The strain along [110] under uniaxial stress at which the density of MgZnO2 (P4/mmm) reaches 5.25 g/cm³, within 0.01 g/cm³, was determined by calculations with PBEsol in VASP. Only -3, -1.5, 0, +1.5 and +3 % are available as settings for these runs.

A value of 5.28 g/cm³ was obtained from the first run, at 0 %.

So far the value is too high. The next setting, +1.5 %, was picked on the side indicated by the fact that stretching a crystal usually lowers its density, and it gave 5.25 g/cm³.

The target is met at +1.5 %, where 5.25 g/cm³ was obtained. Two runs were needed in all.